### Which pressure gives RbTe2Se6 (R-3m) the wanted mean nearest-neighbour distance

Target: a mean nearest-neighbour distance of 2.717 Å ± 0.002 Å for RbTe2Se6 (R-3m), by adjusting the pressure. Calculations: PET-MAD-S 1.6, UPET. Settings available for runs: 0, 1, 2 and 3 GPa. Intermediate values are not covered.

We start at 3 GPa and obtain 2.693 Å. The current result is too low, and pressure usually brings the atoms closer together. The search therefore moves to 2 GPa and obtains 2.704 Å.

A linear estimate from the last two points puts the target near 0.8 GPa. We run at 1 GPa, the closest setting, and get 2.716 Å. With this result inside the tolerance, the search is complete.

The table below lists all runs described above, in the order in which they were made.

| pressure (GPa) | mean nearest-neighbour distance (Å) |
|---|---|
| 3 | 2.693 |
| 2 | 2.704 |
| 1 | 2.716 |